Goal: find which of 12 crystals of space group R3m that contain lead has a maximum zone-centre phonon frequency without LO shift of 435.0 cm⁻¹, within 10.0 cm⁻¹. We calculate the maximum zone-centre phonon frequency without LO shift one candidate at a time with PET-MAD-S 1.6 in UPET. Below is the mean nearest-neighbour distance per candidate, as found in earlier calculations.

```
candidate    mean nearest-neighbour distance (Å)
Zn2Pb2As3P                                 2.524
Au4PbP10                                   2.291
MgZn3PbS5                                  2.404
SiPb3                                      2.763
Cd3PbS4                                    2.576
Cd2SnPb2S5                                 2.826
PbSb2P2I2                                  2.907
Cd3PbTe4                                   2.872
Ge5Pb3                                     2.629
Cd2SnPb2Te5                                3.126
CuPb4Se4S4                                 2.569
Cd3PbSe4                                   2.690
```

Earlier work on crystals of space group R3m that contain lead suggests a rule of thumb: where the mean nearest-neighbour distance is larger, the maximum zone-centre phonon frequency without LO shift is mostly lower. We follow it here. Run 1 is CuPb4Se4S4, and the maximum zone-centre phonon frequency without LO shift comes out as 289.5 cm⁻¹. Too low, so we chose Au4PbP10, with a smaller mean nearest-neighbour distance of 2.291 Å. It gives 460.5 cm⁻¹. Linear estimate: a mean nearest-neighbour distance of about 2.332 Å. The nearest remaining candidate is MgZn3PbS5 at 2.404 Å, which gives 375.7 cm⁻¹. After three runs, the search ends without a suitable crystal. By the guiding rule and what we've computed, its mean nearest-neighbour distance should lie between 2.291 Å and 2.404 Å. No untried candidate does. The best we got was 460.5 cm⁻¹, for Au4PbP10.